The target is a minimum direct gap of 0.356 eV for CdO (zinc blende), within 0.040 eV. I varied the thickness of a film with (110) faces and calculated each setting with PBE in Quantum ESPRESSO. At the moment the only settings I can compute are 3.6, 7.3, 10.9 and 14.6 Å.

Starting at 3.6 Å, I got 1.063 eV.

My first run sat at the very end of the available settings. Its value came out too high. So the search can only move in one direction. I ran 10.9 Å next. The result is 0.471 eV.

The direction was right, the distance too short. The next run, at 14.6 Å, gives 0.352 eV.

That result meets the target within the tolerance. No further runs are needed.